At which biaxial strain in the (0001) plane does the mean nearest-neighbour distance of ZnCdO2 (P3m1) reach 2.068 Å, within 0.001 Å? We answer this with PBE calculations in GPAW 26.7.0. Calculations are available only at 0, +1.5, +3 and +4.5 %.

The run at +1.5 % returns 2.052 Å.

Because stretching a crystal usually moves its atoms apart, a value that is too low points to +4.5 %. It gives 2.068 Å.

The result lies within tolerance, so the search stops after two runs.